At what strain along [100] under uniaxial stress does KNbO3 (Amm2) have a band gap of 4.059 eV, to within 0.030 eV? I find out with calculations in ABINIT 10.8.3, using G0W0@LDA. The structures used here had been relaxed beforehand with PBE, not with the method of the calculations themselves. The available settings are limited to -2, -1, 0, +1 and +2 %. No other settings can be run.

Beginning with -1 %, I get 3.880 eV. The value is below the target. A single run does not tell me the direction, so I try -2 % next and get 4.041 eV. This result lies close enough to 4.059 eV, and the search ends after two runs.